Which of 14 crystals of space group Cmmm reaches a volume per atom of 11.763 Å³, within 0.700 Å³? We answer this with WC in SIESTA, calculating one candidate at a time.

The following table gives the known mean atomic mass for all candidates.

\begin{tabular}{lr}
\hline
candidate & mean atomic mass (u) \\
\hline
W2MoS9 & 63 \\
ZrNb7N8 & 53 \\
ZrSi & 60 \\
Zr2VWO8 & 45 \\
W2MoSe9 & 98 \\
NbSeO & 63 \\
VW3O8 & 61 \\
HfNb7N8 & 59 \\
LuTaO4 & 70 \\
TiNb7N8 & 51 \\
Lu3NbO7 & 66 \\
SrZr2SnO6 & 48 \\
RuWO4 & 58 \\
Mn3Zn4Cu & 61 \\
\hline
\end{tabular}

For crystals of space group Cmmm, earlier results link a higher mean atomic mass to a larger volume per atom in most cases, and the choice of the next candidate follows this trend. First, we calculate LuTaO4 and obtain 12.720 Å³. The result exceeds the target. We pick Lu3NbO7, with a lower mean atomic mass of 66 u, and obtain 12.830 Å³. The result for Lu3NbO7 moves away from the target, against the rule of thumb, so the mean atomic mass is not all that counts. Since the value is too high, we move to a lower mean atomic mass and calculate W2MoS9 (63 u), which yields 27.262 Å³. With W2MoS9, the value moves away from the target, which shows that the mean atomic mass is not the only factor at work. To bring the value down, the next candidate is Zr2VWO8, with a lower mean atomic mass of 45 u. It gives 11.870 Å³. With this result inside the tolerance, the search is complete.